Among 9 crystals that contain palladium, the task is to find a crystal whose volume per atom is 14.12 Å³ to within 0.30 Å³. The volume per atom is calculated with r2SCAN, in GPAW, candidate by candidate.

The candidates are listed below with their mean atomic mass, which is already known.

\begin{tabular}{lr}
\hline
candidate & mean atomic mass (u) \\
\hline
ZnPd (CsCl type) & 86 \\
KNaPdH4 (I-4m2) & 25 \\
PdPtTe2 (P-3m1) & 139 \\
Lu2Pd2Sn (P4/mbm) & 136 \\
Pd2Pt4Si2Ge (Immm) & 125 \\
InAu3Pd (P3m1) & 162 \\
FePd3 (Cu3Au type) & 94 \\
CdPd (CsCl type) & 109 \\
LiPd (WC type) & 57 \\
\hline
\end{tabular}

Among crystals that contain palladium, a higher mean atomic mass has mostly gone with a larger volume per atom in earlier results. The choice follows this. Starting with FePd3, the calculated volume per atom is 14.50 Å³. As the value is above the target, ZnPd is chosen next for its lower mean atomic mass of 86 u. It yields 14.05 Å³. The result is close enough to the target, and the search among crystals stops here.